Calculations with PBEsol in VASP are run on 14 films that contain gallium in turn. The aim is a minimum direct gap of 1.232 eV. The tolerance is 0.060 eV. The following table lists the mean nearest-neighbour distance of each candidate. These values come from earlier calculations.

| candidate | crystal structure | film | mean nearest-neighbour distance (Å) |
|---|---|---|---|
| GaInSb2(11-20) | R3m | 4.5 Å | 2.66 |
| GaInAs2(11-20) | R3m | 6.2 Å | 2.49 |
| AlGa2P3(100) | Imm2 | 3.9 Å | 2.28 |
| Al2Ga3Sb4As(100) | Imm2 | 4.3 Å | 2.56 |
| AlGaInAs3(11-20) | P3m1 | 6.2 Å | 2.48 |
| Ga5SbAs4(010) | Cm | 4.1 Å | 2.42 |
| Ga2AsP(11-20) | R3m | 7.8 Å | 2.36 |
| GaIn2P3(100) | Imm2 | 8.1 Å | 2.41 |
| Ga5InN6(10-10) | P31m | 9.7 Å | 1.91 |
| Ga3Sb2P(010) | Imm2 | 18.7 Å | 2.45 |
| Ga3SbAs2(100) | C2 | 18.5 Å | 2.48 |
| GaB2N3(100) | Imm2 | 6.8 Å | 1.58 |
| Ga3In2SbAs4(100) | I-4m2 | 4.2 Å | 2.48 |
| GaInP2(11-20) | P3m1 | 6.0 Å | 2.38 |

Among films that contain gallium, a larger mean nearest-neighbour distance mostly goes with a smaller minimum direct gap. The search uses this to choose the next candidate. The first candidate is AlGa2P3(100). Its minimum direct gap comes out as 2.058 eV. The value exceeds the target. A crystal with a larger mean nearest-neighbour distance is chosen next: GaInSb2(11-20), at 2.66 Å. It gives 1.269 eV. The target of 1.232 eV is met by this crystal. The search stops after two runs.